# Crystals of space group C2/m screened for density

Which of 9 crystals of space group C2/m has a density of 4.1 g/cm³ within 0.2 g/cm³? Candidates are calculated one after the other with PBE in CP2K.

The table below gives the mean atomic mass for each candidate.

```
candidate  mean atomic mass (u)
Ti2CN                        30
Ta2Mo2CN3                    76
NaMnO2                       27
Cr2WB3                       53
MgAl5                        27
Sr2ZrSnO6                    48
Zr2NbV2Re                    94
CdPb3Se4                    131
In2Si2O7                     36
```

Earlier results show that densities of crystals of space group C2/m mostly rise with their mean atomic masses. The choice of candidates follows this.

Sr2ZrSnO6 is calculated first and gives 5.6 g/cm³.

The result exceeds the target. The next candidate has a lower mean atomic mass: Ti2CN (30 u), which gives 5.1 g/cm³.

Above target. Next is NaMnO2, with a lower mean atomic mass (27 u). Result: 4.0 g/cm³.

This meets the target of 4.1 g/cm³, so the search ends with this crystal after three runs.